For NiSe (P4_2/mmc), the strain along [001] under uniaxial stress is sought at which the uniaxial stress equals −3.3 GPa to within 0.3 GPa. The runs use PET-OMat-S in UPET. Calculations can be done at -3, -1.5, +1.5 and +3 % and at no other setting.

The search begins at +3 %, with a result of 2.7 GPa. It is known that more stretching needs more tensile stress. With the current value too high, the search continues at +1.5 %, which yields 1.4 GPa. A straight line through the last two runs reaches the target at about −3.9 %. The nearest setting available is −3 %, which gives −3.1 GPa. This is within the tolerance, and the search ends.